This entry tracks the search for the thickness of a hydrogen-capped film with (001) faces that brings the ionisation energy of Sn (diamond) to 4.56 eV, within 0.02 eV, using PBEsol calculations in VASP. We only have calculations at 6.5, 9.8, 13.1 and 16.4 Å, so those are the settings to choose from.

The first run, at 9.8 Å, gives 4.78 eV. This is too high. A single run can't tell us which way to move, so the next run is at 6.5 Å, giving 5.03 eV. Wrong direction. A run on the other side, at 13.1 Å, comes out at 4.64 eV. The last step went the right way but not far enough, so the next run goes further, to 16.4 Å. It gives 4.56 eV. That is within the tolerance, so the search stops here.